At which biaxial strain in the (001) plane does the in-plane stress of NbIr2BiS8 (Pmn2_1) come to −3.379 GPa, to within 0.300 GPa? This question is addressed through PET-MAD-S 1.6+D3(BJ) calculations carried out in UPET 0.3.1. Runs are possible at -2, -1, +1 and +2 % and at no other settings.

The initial run was made at −1 % and produced −1.604 GPa.

It is established that more stretching needs more tensile stress. Given that the value so far is too high, the next setting to examine is −2 %, and its result is −3.337 GPa.

The tolerance is met, and the search is accordingly closed.